For BaPb (Cmcm), the question is which share of Ba replaced by Sr brings the density to 6.48 g/cm³, within 0.01 g/cm³. Runs with PBE in CP2K settle it. Only a discrete set of settings can be examined here, namely 0, 25, 50, 75 and 100 %.

A first calculation at 100 % yields 6.44 g/cm³.
The first run used a setting at one end of the available range, and its value came out too low. Only the settings on one side of it therefore remain, and the next is 75 %, which gives 6.48 g/cm³.
That is within the tolerance, and the search stops here.